Here is a search problem. Which of these 9 zinc-doped crystals has a substitution energy of −0.5 eV to within 0.1 eV? We answer it with the unnamed code at the PBE level, one candidate after another. Here is the distance to the site's neighbours of each candidate, taken from earlier calculations.

| candidate | crystal structure | defect | mean distance to neighbours (Å) |
|---|---|---|---|
| TaCo2 | cubic Laves | Zn-doped, cell of 24 atoms | 2.408 |
| BN | zinc blende | Zn-doped, cell of 54 atoms | 1.822 |
| AlGaIn2O6 | P-6m2 | Zn-doped, cell of 30 atoms | 2.145 |
| AlGaW2B2 | Amm2 | Zn-doped, cell of 30 atoms | 2.329 |
| NaSc2AgTe2Se2 | P4/mmm | Zn-doped, cell of 32 atoms | 2.804 |
| TiPt | Pmma | Zn-doped, cell of 32 atoms | 2.825 |
| GaAs | NiAs type | Zn-doped, cell of 36 atoms | 2.690 |
| MgGeO3 | R-3 | Zn-doped, cell of 40 atoms | 2.168 |
| Cd2Sn2AsP3 | C2 | Zn-doped, cell of 32 atoms | 2.472 |

Among zinc-doped crystals, a larger distance to the site's neighbours has mostly gone with a lower substitution energy in earlier results, which tells us where to look.

As a first try we take Zn-doped AlGaIn2O6. The calculated substitution energy is 2.3 eV. That's above the target. Next is Zn-doped Cd2Sn2AsP3, whose distance to the site's neighbours is larger at 2.472 Å, and it gives −0.2 eV. Too high a result points to a larger distance to the site's neighbours, and Zn-doped NaSc2AgTe2Se2, at 2.804 Å, is calculated next, yielding −0.5 eV. So this crystal is the one we were looking for.